## Tuning the volume per atom of BaTiO3 (cubic perovskite) by strain along [111] under uniaxial stress

The question is which strain along [111] under uniaxial stress gives BaTiO3 (cubic perovskite) a volume per atom of 12.681 Å³, within 0.020 Å³. Runs at several settings with PET-OMAD-S in UPET 0.3.1 answer it. For reference, the available settings are -3, -1.5, 0, +1.5 and +3 %, and no others.

At 0 %, the first calculation yields 12.556 Å³. So far the result is too low, and stretching a crystal usually gives it more volume. The search therefore continues with +1.5 %, and the value becomes 12.667 Å³. The value is now close enough to 12.681 Å³, and the search ends after two runs.